# Finding a target density among crystals that contain silver

I am searching 10 crystals that contain silver for a density of 9.24 g/cm³, within 0.08 g/cm³, calculating one candidate at a time with PBEsol in VASP.

For each candidate I already have the mean atomic mass:

```
candidate	structure	mean atomic mass (u)
Ta7Ag	Im-3m	172
Mg5Zn5AgAu	Pm	63
Fe2CoAg	Cmmm	70
InCuAg	I4mm	95
TiCuAgW	P4mm	101
In8AgAuPd2	P422	120
Zr2AgPt	P4/mmm	121
NiAg11Sn3Sb	Pm	108
NiCu2Ag	R3m	73
Ag6SnSb	Pmm2	111
```

I go by a trend among crystals that contain silver: a higher mean atomic mass usually comes with a higher density. For Zr2AgPt, the first candidate, the result is 10.70 g/cm³. That is too high, so next is a crystal with a lower mean atomic mass: TiCuAgW, at 101 u. It gives 11.19 g/cm³. The rule of thumb fails for TiCuAgW: the result moved away from the target. There is more to it than the mean atomic mass. To bring the value down I chose NiCu2Ag, whose mean atomic mass of 73 u is lower. Its result is 9.73 g/cm³. A straight line through the last two results puts the target at a mean atomic mass of about 64 u. Among those left, Mg5Zn5AgAu comes nearest (63 u), and it gives 5.90 g/cm³. By a straight line through the last two points, the target lies at a mean atomic mass of about 72 u. Of the candidates left, Fe2CoAg is closest with 70 u. It gives 9.21 g/cm³. Close enough to 9.24 g/cm³. This is the one.